The question is which thickness of a film with (100) faces gives NiRhAs (P4/nmm) a surface energy of 1.59 J/m², to within 0.01 J/m². I answered it with PBEsol calculations in CP2K. Runs are only available at 3.6, 5.3, 7.1 and 8.9 Å.

A first run at 8.9 Å gives 1.76 J/m². The value from the first run, at the edge of the available settings, is too high. That leaves one direction only, and 7.1 Å gives 1.75 J/m².

That moved the right way but too little. At 3.6 Å I get 1.59 J/m². This is within the tolerance, and the search is done.